## A search over the biaxial strain in the (001) plane for a chosen effective hole mass of LaScAl2O6 (Imm2)

This search aims to find the biaxial strain in the (001) plane at which LaScAl2O6 (Imm2) attains an effective hole mass of 1.229 mₑ, to within 0.009 mₑ, using r2SCAN calculations in VASP 6.6.1. Runs were possible at -1.6, -0.8, 0, +0.8 and +1.6 % and at no other settings, which limits the question to these points.

A first calculation at 0 % gives 1.127 mₑ. The value is too low. Because one run cannot indicate the direction, a second one at −0.8 % is needed, and it gives 1.088 mₑ. A linear estimate from the last two runs points to about +2.09 %, so we run at +1.6 %, the closest available setting, and obtain 1.228 mₑ. The value is therefore acceptable, and the search concludes after three runs in total.